# Finding the biaxial strain in the (001) plane that gives AlGa2As2P (I-4m2) a chosen volume per atom

We want the biaxial strain in the (001) plane at which AlGa2As2P (I-4m2) has a volume per atom of 22.563 Å³, give or take 0.030 Å³, and find it with r2SCAN in GPAW. The runs are restricted to 0, +1, +2 and +3 %. No other settings can be used.

The first run, at +1 %, gives 22.345 Å³. So far the result is too low, and we know that stretching a crystal usually gives it more volume. That points to +2 % as the next setting. It gives 22.576 Å³. That is close enough to the target of 22.563 Å³, and the search stops after two runs. If we interpolate between the runs, exactly 22.563 Å³ corresponds to about +1.94 %.